### LaB6 (Pm-3m): solving for the strain along [001] under uniaxial stress that yields a given transverse strain

We want to find the strain along [001] under uniaxial stress at which LaB6 (Pm-3m) has a transverse strain of 0.08 %, give or take 0.01 %. The runs use r2SCAN in VASP. The settings available for a run are -1.5, -0.75, +0.75 and +1.5 %, and nothing in between.

To begin, we calculate at +0.75 %. The result is -0.03 %. Running -1.5 % next gives 0.08 %. This setting was chosen because the value was too low and a crystal that is stretched in one direction usually shrinks across it. The result falls within the tolerance, which completes the search.